### Selecting a crystal by its density from among crystals of space group P3m1 that contain iridium

Which of 8 crystals of space group P3m1 that contain iridium has a density of 9.923 g/cm³, within 0.400 g/cm³? The density is calculated for one candidate at a time, with PET-OMat-S in UPET. For all candidates, the mean atomic mass is known in advance:

```
candidate,mean atomic mass (u)
CsRb3CuIrC4,69.3
CoNiIrSi6,53.2
FeNi2Ir3,125.0
NiIrRu2,113.3
CoNiIr,103.3
Co5Ag6Ir,94.5
Ni2AgIr3,133.7
TiAlIr,89.0
```

For crystals of space group P3m1 that contain iridium, earlier results indicate that a higher mean atomic mass mostly goes with a higher density, and the choice of candidates is guided by this.

We begin with CoNiIr, which gives 13.804 g/cm³.

The result exceeds the target. The next candidate therefore has a lower mean atomic mass: TiAlIr (89.0 u), which gives 9.645 g/cm³.

With this value the target of 9.923 g/cm³ is met within the tolerance, and this crystal is taken as the one sought.